**Screening of crystals of space group Fm-3m for density of states near the Fermi level**

Which of 12 crystals of space group Fm-3m has a density of states near the Fermi level of 0.22 states/eV per atom, within 0.03 states/eV per atom? The density of states near the Fermi level is calculated for one candidate at a time with PBE in SIESTA 5.4.2. All structures are those obtained by prior relaxation with PBEsol.

Each candidate's mean atomic mass, known in advance, is given below.

```
candidate,mean atomic mass (u)
ScPb2PSe6,96
Fe3Si,49
Ba2NiMoS6,62
La2AlRuO6,50
Rb2WCl6,63
ScPb2PTe6,126
Sr2CoMoO6,43
LiPt7,172
K2MnAgF6,35
ScPb2PS6,68
CuPt7,179
FeNi6Pt,75
```

Earlier results for crystals of space group Fm-3m show that those with a higher mean atomic mass mostly have a higher density of states near the Fermi level, which guides the choice of candidates.

Starting with Rb2WCl6, the result is 1.17 states/eV per atom.

The value is too high. K2MnAgF6 is calculated next, because its mean atomic mass of 35 u is lower. The result is 0.20 states/eV per atom.

This meets the target of 0.22 states/eV per atom within the tolerance, so the crystal is the one looked for.